**TiC (rock salt): setting the energy above the undeformed crystal by biaxial strain in the plane normal to [111]**

The task is to find the biaxial strain in the plane normal to [111] at which the energy above the undeformed crystal of TiC (rock salt) reaches 16 meV/atom, within 1 meV/atom. We answer this with r2SCAN calculations in the unnamed code. You can pick from +0.42, +0.83, +1.25, +1.67, +2.08 and +2.5 %, and no other settings are possible for the runs.

The first run, at +0.42 %, gives 1 meV/atom. A value that is too low has to be corrected, and because the energy rises as the crystal is deformed further, the correction means going to +0.83 %. That run gives 2 meV/atom. The direction was right but the step was too small. Going on to +1.25 %, we get 6 meV/atom. The last step went the right way but not far enough, so we go further, to +1.67 %. That gives 10 meV/atom. Since the last step went the right way without reaching the target, we try +2.08 %, further on, which gives 15 meV/atom. The result lies within the tolerance, which completes the search.